Density of ReMoO6 (P4/mmm) as a function of biaxial strain in the (001) plane

This experiment determines, with PBE in CP2K, the biaxial strain in the (001) plane at which ReMoO6 (P4/mmm) has a density within 0.01 g/cm³ of 5.74 g/cm³. Only the settings 0, +0.8, +1.6 and +2.4 % are available for the calculations.

Starting at +1.6 %, the calculation yields 5.58 g/cm³.

The current result is too low. It is known that stretching a crystal usually lowers its density, so the search moves to +0.8 %, where the value is 5.66 g/cm³.

A straight line through the last two runs reaches the target at about 0.00 %. The nearest available setting is 0 %, which gives 5.74 g/cm³.

That lies within the tolerance, and no further runs are needed.

The following table lists the runs in full, in the order in which they were done.

| strain (%) | density (g/cm³) |
|---|---|
| 1.6 | 5.58 |
| 0.8 | 5.66 |
| 0 | 5.74 |